The question was which of 14 films that contain selenium had an electron affinity of 3.42 eV, within 0.05 eV. The electron affinity was calculated for one candidate at a time with TPSS in VASP. Relaxation of the crystal structures had been carried out beforehand with PBEsol. Earlier calculations had provided the band gap for every candidate. These values are given in the following table.

```
candidate          crystal structure    film  band gap (eV)
GeSe2(010)                      Fdd2   9.8 Å           1.21
SnPbSeS(11-20)                   R3m   8.4 Å           1.01
Zn2SeS(11-20)                    R3m   7.8 Å           2.43
Cd3TeSe2(11-20)                 P3m1   4.4 Å           2.10
Ge4SnTe4Se(11-20)                R3m   4.2 Å           0.63
MgZn3Se2S2(11-20)               P3m1   9.8 Å           2.53
CdSe(110)                zinc blende  12.9 Å           1.37
Pb3SeS2(10-10)                 P-3m1  11.0 Å           0.85
MgZn3SeS3(010)                    Cm   7.8 Å           2.92
BiSbTe2Se(010)                    Cm   8.5 Å           0.49
In2Se3(110)                     Imm2  11.6 Å           1.37
ZnCd2SeS2(100)                 I-4m2   6.1 Å           1.76
GeSe(11-20)                      R3m  15.7 Å           0.60
BaSe(001)                  rock salt  13.1 Å           1.91
```

For films that contain selenium, a larger band gap had mostly coincided with a smaller electron affinity in earlier results, so candidates were selected with this in mind.

The first candidate was Pb3SeS2(10-10), whose electron affinity came out as 3.94 eV. This was too high, so a crystal with a larger band gap was tried next: CdSe(110), with a band gap of 1.37 eV. It gave 4.34 eV. The result for CdSe(110) moved away from the target, against the rule of thumb, which showed that the band gap was not all that mattered. The search was continued. As the result lay above the target, MgZn3Se2S2(11-20) was taken next for its larger band gap of 2.53 eV, and it gave 3.34 eV. The last two results, joined by a straight line, pointed to a band gap of about 2.44 eV. The nearest remaining candidate, Zn2SeS(11-20) with 2.43 eV, gave 3.46 eV. This crystal therefore matched the target of 3.42 eV, and the search was complete after four runs.